**Crystals of space group R3m screened by longitudinal speed of sound**

Starting from 12 crystals of space group R3m, candidates were calculated one by one with MACE-MPA-0 in MACE to find one with a longitudinal speed of sound of 4.462 km/s, within 0.090 km/s.

Earlier calculations had already given the volume per atom for every candidate, as shown in the following table.

```
candidate    volume per atom (Å³)
ZrHf4PC4                     13.6
AlCuO2                       11.6
Fe4CoNi3                     11.6
Ta2Nb2SiC3                   12.7
TiVC                         12.0
TiSbO3                       13.9
Na4ZnAsP                     26.0
ZnAlAsSe                     23.5
Zr4NiPt3Ge4                  19.2
Cd4Te2SeS                    32.5
ZrVSiN                       13.6
VSi2B                        11.9
```

Earlier results for crystals of space group R3m showed that those with a larger volume per atom mostly had a lower longitudinal speed of sound. This guided the choice of candidates.

1. TiSbO3 was taken as the first candidate. Its longitudinal speed of sound was 5.204 km/s.
2. Since the value was too high, ZnAlAsSe was calculated next, as its volume per atom of 23.5 Å³ was larger. The result was 5.080 km/s.
3. The value exceeded the target, so the search moved to a larger volume per atom, taking Na4ZnAsP (26.0 Å³). It gave 4.371 km/s.

The search closed without a result. From the values obtained and the rule that guided the choice of candidates, the volume per atom sought lay between 23.5 Å³ and 26.0 Å³. Of the candidates still untried, none fell between these limits. Among the crystals computed, Na4ZnAsP was closest, at 4.371 km/s.